Biaxial strain in its plane needed for the target film height of HfTeSe (single layer)

Goal: the biaxial strain in its plane at which the film height of HfTeSe (single layer) reaches 3.367 Å, within 0.005 Å. Calculations with PBE in CP2K 2026.2 answer this. Only the settings -1, 0, +1 and +2 % are available for runs.

At 0 %, the first run gives 3.332 Å. This is too low, and one run does not show which way to go, so a second run follows at +2 %. It gives 3.263 Å.

By a straight line through the last two points, the target lies near -1.0 %. At -1 %, the closest available, the result is 3.365 Å. This is close enough to the target, and the search ends after three runs.